Using WC in GPAW, I calculate the density of states near the Fermi level of 10 crystals of space group I4mm one at a time until one gives 0.52 states/eV per atom within 0.02 states/eV per atom. I used structures that had been relaxed beforehand with PBEsol. I already have the mean atomic mass for every candidate, as listed here.

```
candidate,mean atomic mass (u)
ZrTiCu,68
Al4CoNiIr2,76
Al4CoNiPt2,77
Al4CoNiPd2,55
MoSiC,45
ZrHfCu,111
MoSiGe,66
CuAgRu,91
ZrTaCu,112
Al4CoNiRh2,54
```

My choice was guided by earlier results for crystals of space group I4mm. In these, a higher mean atomic mass mostly comes with a higher density of states near the Fermi level. The first candidate is Al4CoNiRh2, with a density of states near the Fermi level of 0.44 states/eV per atom. The result is too low. I move to a higher mean atomic mass and try MoSiGe (66 u), which gives 0.13 states/eV per atom. The result for MoSiGe moved away from the target, against the rule of thumb, so the mean atomic mass is not all that counts. I continue the search. Since the value is below the target, I choose ZrHfCu, whose mean atomic mass is higher at 111 u. Its result is 0.54 states/eV per atom. This is the crystal I was looking for.